Tuning the density of AlFe (CsCl type) by pressure

At which pressure does AlFe (CsCl type) have a density of 6.60 g/cm³? Tolerance 0.07 g/cm³. Runs use PBE in the unnamed code. Settings are limited to -2, -1, 0, 1.8, 4.2, 9, 18, 30 and 60 GPa. Other values cannot be run.

Started at 60 GPa. Result: 7.19 g/cm³. So far the value is too high. We know that pressure raises the density. That points to 4.2 GPa, which gives 5.92 g/cm³.

A line through the last two points hits the target near 34.1 GPa. Closest option is 30 GPa. Got 6.59 g/cm³. The result is within the tolerance. The search is finished after three runs.